Calculations with SevenNet-0 in SevenNet 0.13.0 are used to identify which of 13 crystals of the Cu3Au type reaches a Debye temperature of 392 K, within 10 K. The candidates are treated one at a time.

For each candidate, the volume per atom is already known from previous calculations:

| candidate | volume per atom (Å³) |
|---|---|
| FeNi3 | 11.0 |
| ScPd3 | 16.2 |
| ScPt3 | 16.1 |
| Ni3Rh | 11.8 |
| Mg3In | 22.8 |
| ThPt3 | 19.1 |
| MnNi3 | 11.3 |
| Fe3Sn | 13.9 |
| YIn3 | 25.2 |
| ThRh3 | 17.7 |
| ThPb3 | 29.9 |
| MnCo3 | 10.5 |
| Zn3W | 14.5 |

For crystals of the Cu3Au type, earlier work suggests a general tendency: where the volume per atom is larger, the Debye temperature is mostly lower. The search makes use of this.

Calculated first, ThRh3 has a Debye temperature of 228 K.

The last result lies below the target, which points to a crystal with a smaller volume per atom. MnCo3, at 10.5 Å³, produces 389 K.

This crystal is therefore the one sought, and the search ends here.